Here it is shown how the biaxial strain in the (001) plane can be found at which the band gap of Ba2ZrPbO6 (I4/m) equals 3.94 eV to within 0.01 eV. Each run is a calculation with HSE06@PBE in GPAW 26.7.0. Before these calculations, the crystal structures had been relaxed with PBEsol. The choice of settings is limited, since a run can be set up only at -0.8, 0, +0.8 and +1.6 %.

To begin with, a calculation is made at 0 %. It gives 3.87 eV. So far the value is too low. One run is not enough to show which way to go, so the calculation is repeated at −0.8 %, giving 3.94 eV. The result is close enough to the target, 3.94 eV, and no further runs are needed. In total, two runs were made.